## Locating a chosen minimum direct gap among crystals of two elements

Which of 9 crystals of two elements has a minimum direct gap of 3.4 eV, within 0.1 eV? To find out, the minimum direct gap is calculated with PBE+D3+SOC in SIESTA for one candidate at a time. Values of the mean nearest-neighbour distance, known from earlier calculations, are available for all candidates and are gathered below.

```
candidate            mean nearest-neighbour distance (Å)
CdBr2 (P6_3mc)                                     2.809
AlN (zinc blende)                                  1.900
K2Se (antifluorite)                                3.327
AlP (zinc blende)                                  2.380
CdI2 (P6_3mc)                                      3.020
CdCl2 (P6_3mc)                                     2.669
TeI2 (rutile)                                      3.062
AlSb (zinc blende)                                 2.688
AlAs (zinc blende)                                 2.476
```

Earlier results for crystals of two elements show that those with a larger mean nearest-neighbour distance mostly have a smaller minimum direct gap. This trend guides the choice of candidates.

We begin with TeI2, which gives 0.2 eV. With the last value too low, AlN is taken next, as its mean nearest-neighbour distance (1.900 Å) is smaller. The calculation yields 4.2 eV. Since the value exceeds the target, the search moves to AlP, whose mean nearest-neighbour distance of 2.380 Å is larger. Its result is 3.4 eV. Here the target of 3.4 eV is met, and the crystal in question has been found after three runs.